Locating a crystal of required Drude plasma energy among crystals of space group P3m1

Which of 15 crystals of space group P3m1 has a Drude plasma energy of 1.98 eV, within 0.20 eV? The Drude plasma energy is calculated with PBE in VASP, one candidate at a time.

The Fermi velocity of each candidate is known from earlier calculations and is listed below.

| candidate | mean Fermi velocity (×10⁵ m/s) |
|---|---|
| Nb2CO | 2.77 |
| NiCu2Pt | 3.20 |
| FeCo2Ni | 3.10 |
| Hf2AlCu | 3.27 |
| NiIrRu | 3.60 |
| TiMoC | 1.98 |
| NbCrN2 | 3.34 |
| Fe2CoNi | 2.46 |
| HfMoC | 2.10 |
| CuAgPtIr | 3.04 |
| CuAgIrRu | 4.49 |
| CoCuSnBi | 4.58 |
| CoPdPt | 3.67 |
| FeNi2Pt | 2.59 |
| NiRhRu | 3.39 |

The choice is guided by a trend seen in earlier results for crystals of space group P3m1: where the Fermi velocity is higher, the Drude plasma energy is mostly higher.

We start with FeCo2Ni, which gives 5.58 eV. This is too high, so a crystal with a lower Fermi velocity is taken next: HfMoC, with 2.10 ×10⁵ m/s. It gives 2.21 eV. Joining the last two results by a straight line gives a Fermi velocity of about 2.03 ×10⁵ m/s for the target. Among those left, TiMoC is closest, at 1.98 ×10⁵ m/s, and it gives 2.14 eV. Since this value is within the tolerance of the target, the crystal is the one sought, found after three runs.